Which strain along [11-20] under uniaxial stress brings the volume per atom of ZnSnO3 (R3c) to 11.35 Å³, within 0.01 Å³? PBEsol calculations in VASP give the answer. Runs are possible only at -2, -1, 0, +1 and +2 %.

First run at -1 %: 11.28 Å³. The value so far is too low. Since stretching a crystal usually gives it more volume, the next run uses +1 %, which gives 11.35 Å³. This is within tolerance of the target, so the search ends.